### Finding the share of P replaced by As that gives Fe3NiP2 (Pmn2_1) a chosen formation energy

This search looks for the share of P replaced by As that gives Fe3NiP2 (Pmn2_1) a formation energy of −0.324 eV/atom ± 0.020 eV/atom. The runs are made with PBEsol in VASP 6.6.1. The available settings are limited to 0, 25, 50, 75 and 100 %.

A first calculation at 50 % yields −0.377 eV/atom. The result is too low, and one run cannot show the direction. So the next run is at 0 %, which gives −0.598 eV/atom.

The step went the wrong way. Next is 75 %, on the opposite side. It gives −0.272 eV/atom. Neither 50 % nor 75 % gives a result within the tolerance. They are neighbours, and −0.324 eV/atom lies between their results. The nearest is 75 %, with −0.272 eV/atom. A straight line between the two reaches the target at about 63 %.